## Finding the right biaxial strain in its plane for a target mean nearest-neighbour distance in C (single layer)

For C (single layer), I searched for the biaxial strain in its plane that sets its mean nearest-neighbour distance to 1.4258 Å, within 0.0010 Å, using PBEsol in GPAW. The settings available to me were limited to -1, -0.5, 0, +0.5 and +1 %.

I started at 0 % and got 1.4193 Å. So far the value was too low. It is well established that stretching a crystal usually moves its atoms apart, so the next setting to try was +0.5 %, and it gave 1.4264 Å.

This is within the tolerance, so the search is over. By interpolation between the runs, 1.4258 Å itself lies at about +0.458 %.